**Screening crystals of three elements for a target value of formation energy**

We seek, among 14 crystals of three elements, a crystal with a formation energy of -0.490 eV/atom to within 0.100 eV/atom. Each candidate is calculated in turn with LDA, using VASP. As a starting point, the following table lists the mean nearest-neighbour distance for each candidate, as known from earlier calculations.

<table>
<tr><th>candidate</th><th>mean nearest-neighbour distance (Å)</th></tr>
<tr><td>ZrTiSi4 (Pmmn)</td><td>2.5133</td></tr>
<tr><td>AsPTe3 (P2/m)</td><td>2.7736</td></tr>
<tr><td>MgSiN2 (R3m)</td><td>1.7747</td></tr>
<tr><td>ErCu4Pt (F-43m)</td><td>2.5574</td></tr>
<tr><td>TaMoO4 (P-42_1m)</td><td>1.9747</td></tr>
<tr><td>ThGeO4 (I4_1/amd)</td><td>1.8496</td></tr>
<tr><td>CuPd5Sn6 (P-3m1)</td><td>2.6714</td></tr>
<tr><td>Al3Sb2As (I-4m2)</td><td>2.5645</td></tr>
<tr><td>Ta2MoC3 (C2/m)</td><td>2.1830</td></tr>
<tr><td>Mg3Cu5O8 (Pm)</td><td>1.9168</td></tr>
<tr><td>NiAgRu2 (P4/mmm)</td><td>2.5620</td></tr>
<tr><td>Al5GaN6 (R3)</td><td>1.8832</td></tr>
<tr><td>GaIn2As3 (Imm2)</td><td>2.4933</td></tr>
<tr><td>ScTi6W (P-6m2)</td><td>2.8072</td></tr>
</table>

Earlier results for crystals of three elements show that those with a larger mean nearest-neighbour distance mostly have a higher formation energy as well, and this guides the choice among the candidates.

For the first candidate, AsPTe3, the formation energy is found to be 0.059 eV/atom. Being too high, this points towards a smaller mean nearest-neighbour distance. The candidate Al3Sb2As, with a mean nearest-neighbour distance of 2.5645 Å, gives -0.220 eV/atom. Since the result exceeds the target, we turn to a smaller mean nearest-neighbour distance and take GaIn2As3, with 2.4933 Å, which gives -0.232 eV/atom. To bring the result down, a crystal with a smaller mean nearest-neighbour distance is chosen, namely Ta2MoC3 at 2.1830 Å, and it yields -0.417 eV/atom. That agrees with -0.490 eV/atom within the tolerance, so this crystal is the one we were looking for.